We searched 14 films with (010) faces for one with a density of states near the Fermi level of 0.718 states/eV per atom, to within 0.030 states/eV per atom. Candidates were calculated one after the other with LDA in CP2K.

The following table lists the mean nearest-neighbour distance of each candidate, taken from earlier calculations.

```
candidate       crystal structure                    film  mean nearest-neighbour distance (Å)
Ni2SiGe(010)               P2_1/m                   5.0 Å                                2.236
Ti5Al2Si3(010)                  –  9 Å, Al at the surface                                2.464
Ti5Cu2Si3(010)                  –  9 Å, Cu at the surface                                2.428
Ti5Si3C2(010)                   –   9 Å, C at the surface                                2.108
TiSi2(010)                   Fddd                   4.1 Å                                2.443
Cu2GeSe3(010)                Imm2                   5.8 Å                                2.315
Ag3NO3(010)                     –   9 Å, N at the surface                                2.001
VNi2(010)                    Immm                   8.8 Å                                2.435
TiMo(010)                    Cmmm                   6.9 Å                                2.606
Ag3O4(010)                      –   9 Å, O at the surface                                2.002
TiSi(010)                    Cmmm                  10.3 Å                                2.597
Al3Ni(010)                   C2/m                   6.9 Å                                2.492
Ag3SO3(010)                     –   9 Å, S at the surface                                2.068
Ag3CO3(010)                     –   9 Å, C at the surface                                1.782
```

The choice is guided by earlier results for films with (010) faces: those with a larger mean nearest-neighbour distance mostly also have a higher density of states near the Fermi level.

Starting with Al3Ni(010), we obtain a density of states near the Fermi level of 0.464 states/eV per atom. This is too low, so the next candidate should have a larger mean nearest-neighbour distance. We chose TiMo(010), with a mean nearest-neighbour distance of 2.606 Å, which gives 1.075 states/eV per atom. Fitting a straight line to the last two results gives a mean nearest-neighbour distance of about 2.539 Å for the target. The next candidate is TiSi(010) (2.597 Å), the nearest one remaining, which gives 0.709 states/eV per atom. That matches the target of 0.718 states/eV per atom, so this is the crystal sought, found after three runs.